This section searches 12 crystals of space group P2_1/c that contain oxygen for one with a band gap of 4.0 eV, to within 0.2 eV. Candidates are calculated one at a time with LAK in VASP. All structures entering these calculations had previously been relaxed with PBEsol. For all candidates the mean atomic mass is available in advance, as shown below.

| candidate | mean atomic mass (u) |
|---|---|
| NbRuO4 | 43.00 |
| KHSO4 | 19.45 |
| CsHSO4 | 32.85 |
| HfWO4 | 71.05 |
| HfVO4 | 48.90 |
| WO3 | 57.96 |
| La2MgTiO6 | 44.60 |
| TaNbO4 | 56.31 |
| RbHSO4 | 26.08 |
| VRuO4 | 36.00 |
| TiSnO4 | 38.43 |
| TaVO4 | 49.31 |

The choice was guided by a trend seen in earlier results for crystals of space group P2_1/c that contain oxygen, namely that a higher mean atomic mass mostly comes with a smaller band gap.

For KHSO4, the first candidate, the band gap is 6.0 eV. This is too high, so a crystal with a higher mean atomic mass is tried next: CsHSO4, whose mean atomic mass is 32.85 u. It gives 6.2 eV. Against the rule of thumb, CsHSO4 lies further from the target than the previous candidate. Evidently the mean atomic mass is not all that counts, and further candidates are considered. Since the result lies above the target, the next candidate should have a higher mean atomic mass. This is La2MgTiO6, with 44.60 u, and its calculation gives 4.0 eV. With this result the search is complete: this crystal is the one that was looked for, and it took three runs to find it.